## Search over biaxial strain in the (0001) plane for a target in-plane stress of LaFe2BiO6 (R3)

At which biaxial strain in the (0001) plane does the in-plane stress of LaFe2BiO6 (R3) come to 5.2 GPa, within 0.5 GPa? Runs with r2SCAN in the unnamed code were made to find out. The set of settings was fixed in advance at -1.6, -0.8, +0.8 and +1.6 %, so runs could be made at these values only.

At -0.8 %, the first run gave -2.8 GPa. The value so far was too low. Since more stretching needs more tensile stress, the next run used +1.6 %, which gave 5.3 GPa. Target met: 5.3 GPa at +1.6 %, after two runs.